**Finding a target strain normal to the plane for Mg6ZnO7 (C2/m) by varying the biaxial strain in the (100) plane**

Using SevenNet-l3i5 in SevenNet 0.13.0, we calculate the strain normal to the plane of Mg6ZnO7 (C2/m) at several settings of the biaxial strain in the (100) plane, looking for the one that gives −0.530 % within 0.050 %. Runs are available at -1, -0.5, +0.5 and +1 % and at no other settings.

To begin, we try +0.5 %. The result is −0.258 %.

It helps to recall that a crystal that is stretched in a plane usually gets thinner across it. With the value too high, this points us toward +1 %, which gives −0.516 %.

That result is close enough to −0.530 %, and we can stop.